## Searching among crystals that contain boron for a given mean nearest-neighbour distance

Which of 8 crystals that contain boron reaches a mean nearest-neighbour distance of 2.34 Å, within 0.03 Å? To answer this, the mean nearest-neighbour distance is calculated with PBEsol in GPAW 26.7.0, one candidate after another.

For all candidates the mean atomic mass is known in advance, as the following table shows.

```
candidate	mean atomic mass (u)
Nb4BTe2C (P-3m1)	81
CeRh3B (Pm-3m)	92
LaLuIr6B4 (P6/mmm)	126
ZrB12 (Fm-3m)	17
Ga2BSb3 (P3m1)	86
Ga2BSb2As (P3m1)	78
CrMoB4 (P-6m2)	32
AlBPN (R3m)	21
```

The choice of candidates is guided by earlier results for crystals that contain boron, in which the mean nearest-neighbour distance is mostly larger where the mean atomic mass is higher. The search opens with CeRh3B, for which the mean nearest-neighbour distance comes to 2.27 Å. This falls short of the target, and the search therefore turns to a crystal with a higher mean atomic mass, namely LaLuIr6B4 (126 u). Its result is 2.36 Å. This is accordingly the crystal that the search set out to find.